For CdSe (wurtzite), the biaxial strain in the (10-10) plane was sought at which the mean nearest-neighbour distance equals 2.661 Å, within 0.001 Å. The answer was obtained from mBEEF calculations in VASP. Calculations are restricted to the settings -2, -1, 0, +1 and +2 %, and no others can be run.

The search was started at 0 %, where 2.669 Å was obtained. The run so far gave a value that is too high, and stretching a crystal usually moves its atoms apart. This points towards -2 %, which was run next and gave 2.651 Å. From a straight line through the last two runs, the target is expected at about -0.9 %. The closest available setting is -1 %, and it gave 2.661 Å. The target of 2.661 Å is met within the tolerance, so no further runs were needed.